Locating a wanted band gap among crystals of space group I4mm

I ask which of 15 crystals of space group I4mm has a band gap of 1.72 eV, within 0.10 eV, and calculate the band gap for one candidate at a time with LDA in GPAW. The structures used here had been relaxed beforehand with PBE, not with the method of the calculations themselves. For every candidate I already have the mean atomic mass, as the following table shows.

| candidate | mean atomic mass (u) |
|---|---|
| LaNi2SnPb | 116.44 |
| SrLaGaO4 | 51.46 |
| ZrWO5 | 50.72 |
| LaNi2GeSn | 89.53 |
| AlBiTeO2 | 79.11 |
| SrScGaO4 | 38.04 |
| Ba4ZrHf2TiO12 | 61.87 |
| SrTi2PbO6 | 48.65 |
| ScAlInN3 | 38.13 |
| YScAlN3 | 33.81 |
| Ir5Sn7 | 149.34 |
| InBiTeO2 | 96.68 |
| GaBiTeO2 | 87.66 |
| BaSrTi2O6 | 41.67 |
| CaYAlO4 | 31.42 |

Among crystals of space group I4mm, a higher mean atomic mass has mostly gone with a smaller band gap in earlier results. I let this guide which candidate to try.

A first calculation, for LaNi2GeSn, gives a band gap of 0.00 eV. The value falls short of the target. Next comes BaSrTi2O6, with a lower mean atomic mass of 41.67 u, and it gives 1.77 eV. This is the crystal I was looking for.